The search covers 13 sheets that contain sulfur. Goal: a minimum direct gap of 2.1 eV, within 0.1 eV. Each candidate is run separately with r2SCAN+rVV10 in VASP. For each candidate, earlier calculations have already given the mean nearest-neighbour distance:

| candidate | form | mean nearest-neighbour distance (Å) |
|---|---|---|
| GeSb2Te3S | single layer | 2.8948 |
| Pt2Se3S | 2 layers | 2.4550 |
| PtSeS | turned 180°, Se over Se | 2.4391 |
| HfTiSe2S2 | 2 layers | 2.4971 |
| MgSnP2S6 | single layer | 2.1785 |
| Ga2SeS | single layer | 2.3942 |
| GeSb2S4 | single layer | 2.6389 |
| GaInS2 | 2 layers | 2.4293 |
| Mo2Se3S | single layer | 2.4650 |
| PdS2 | single layer | 2.1655 |
| ZrHfSn2S8 | single layer | 2.5379 |
| WMoSe2S2 | 2 layers | 2.4473 |
| SnS2 | 4 layers | 2.5695 |

The choice rests on earlier results for sheets that contain sulfur. There, the minimum direct gap is mostly smaller where the mean nearest-neighbour distance is larger. First up: MgSnP2S6. Result: 2.6 eV. To bring the value down, the next candidate has a larger mean nearest-neighbour distance: Ga2SeS (2.3942 Å). It returns 2.9 eV. The rule of thumb fails for Ga2SeS, whose result drifted from the target. More than mean nearest-neighbour distance is at work. To bring the value down, the next candidate has a larger mean nearest-neighbour distance: SnS2 (2.5695 Å). It returns 2.1 eV. Done in three runs: this crystal is the one that was looked for.